In this section I try to find which of 12 crystals of space group F-43m has a band gap of 2.619 eV to within 0.200 eV, calculating the band gap of one candidate after another with HSE06 in the unnamed code. The crystal structures used here had already been relaxed with PBEsol before these calculations were carried out. The mean atomic mass of every candidate is already known and is listed in the table below.

| candidate | mean atomic mass (u) |
|---|---|
| TiGeO4 | 31 |
| TiZn4SiO8 | 33 |
| KEuHfCrO6 | 52 |
| LiScCo4Se8 | 66 |
| MnCoRhGe | 72 |
| TiNi4GeO8 | 35 |
| TiSiO4 | 23 |
| PtTeS | 118 |
| TiNi4SiO8 | 31 |
| MoTeS | 85 |
| TiNi4SnO8 | 38 |
| Ga2SbAs | 84 |

Previous results for crystals of space group F-43m reveal a tendency for a higher mean atomic mass to accompany a smaller band gap, and the candidates were chosen with this in mind.

The first calculation was done for KEuHfCrO6, and the result is 0.000 eV.

Because the last result is too low, TiSiO4 was taken next, as its mean atomic mass of 23 u is lower, and the calculation gives 5.878 eV.

According to a straight line through the last two results, a mean atomic mass of about 39 u should meet the target. The closest of the remaining crystals is TiNi4SnO8, with 38 u, which gives 2.757 eV.

Since this result lies within the tolerance, this crystal is the one being looked for, and the search was complete after three runs.